Which of 11 crystals that contain gallium has a formation energy of −0.638 eV/atom, to within 0.030 eV/atom? The formation energy is obtained candidate by candidate from WC calculations in SIESTA 5.4.2.

The mean atomic mass of each candidate is already known and is listed below.

| candidate | structure | mean atomic mass (u) |
|---|---|---|
| GaInHgTe4 | I-4 | 127.93 |
| GaIn2SbAs2 | Imm2 | 95.16 |
| GaIn5As5P | Cm | 87.45 |
| GaCuO2 | R-3m | 41.32 |
| ScAlGaInSe6 | R3 | 73.03 |
| AlGa2N3 | Cmc2_1 | 34.74 |
| Al2Ga3InAs4N2 | Cm | 58.80 |
| Ga3BSb4 | R3m | 88.38 |
| Al2Ga3InAs5P | Cm | 65.29 |
| GaCuS2 | Ama2 | 49.35 |
| ScAlGaInN4 | P2/m | 39.06 |

Among crystals that contain gallium, a higher mean atomic mass has in earlier results mostly gone together with a higher formation energy, and the selection follows this relation.

The search begins with AlGa2N3, whose formation energy comes out as −1.042 eV/atom. A result below the target calls for a crystal with a higher mean atomic mass. The next candidate, Al2Ga3InAs5P (65.29 u), gives −0.356 eV/atom. By a linear estimate, the target corresponds to a mean atomic mass of about 52.73 u. GaCuS2, whose mean atomic mass of 49.35 u is nearest among the remaining candidates, yields −0.621 eV/atom. This crystal thus meets the target of −0.638 eV/atom within the tolerance and ends the search after three runs.